We want to know at which biaxial strain in the (001) plane the in-plane stress of Si4Sn (Cm) comes to 3.2 GPa, allowing 0.3 GPa either way. MACE-MPA-0 calculations in MACE will tell us. The settings you can choose from are -2.4, -1.2, +1.2 and +2.4 %, and nothing in between can be run.

We start at +1.2 % and get 1.7 GPa. We move to +2.4 %, since the value so far is too low and more stretching needs more tensile stress. This run gives 3.3 GPa. The result is within the tolerance, and the search is finished after two runs. For exactly 3.2 GPa, interpolating between the runs gives a setting of about +2.33 %.